# A target density for Ta6AsCN4 (Pm) and the strain along [100] under uniaxial stress that yields it

Which strain along [100] under uniaxial stress gives Ta6AsCN4 (Pm) a density of 13.048 g/cm³? A result within 0.007 g/cm³ counts as a hit. Runs are made with PBE in VASP 6.6.1. Settings in between cannot be run. The allowed settings are 0, +1, +2 and +3 %.

We start at 0 %. The result is 13.095 g/cm³. The last result was too high. The next step follows from the fact that stretching a crystal usually lowers its density. We therefore try +1 %. The run gives 13.045 g/cm³. This value is close enough to the target. No further runs are needed. To hit exactly 13.048 g/cm³, the setting would be about +0.94 %. This follows from interpolation between the runs.